Which of these 11 crystals of two elements has a refractive index of 1.864, within 0.030? We calculate the refractive index with PBEsol in Quantum ESPRESSO 7.5, one candidate at a time. From earlier calculations we already know the minimum direct gap of every candidate. These values are collected in the following table.

\begin{tabular}{lr}
\hline
candidate & minimum direct gap (eV) \\
\hline
PbF2 (P4\_12\_12) & 4.250 \\
KBr (CsCl type) & 4.287 \\
SnF2 (fluorite) & 3.338 \\
SrH2 (fluorite) & 2.601 \\
Li2O (antifluorite) & 5.336 \\
AlN (zinc blende) & 4.046 \\
AgCl (CsCl type) & 2.264 \\
Rb2Te (antifluorite) & 2.142 \\
SiC3 (P-4m2) & 1.637 \\
SrSe (rock salt) & 2.627 \\
BaTe (rock salt) & 1.785 \\
\hline
\end{tabular}

For crystals of two elements, earlier results give a useful rule: the minimum direct gap and the refractive index mostly move in opposite directions, so a larger minimum direct gap points to a lower refractive index. We let this guide the search.

1. The search starts at SiC3, and the refractive index we obtain is 2.684.
2. Since we are above the target, we move to a larger minimum direct gap. The candidate is KBr (4.287 eV), and it gives 1.728.
3. Fitting a straight line through the last two points, we aim for a minimum direct gap of about 3.910 eV. That leads us to AlN (4.046 eV), which gives 2.146.
4. Drawing a straight line through the two latest results, we expect the target at a minimum direct gap of about 4.209 eV. We take PbF2, at 4.250 eV, and obtain 1.846.

This crystal is the one we were looking for, since its result lies within the tolerance of the target.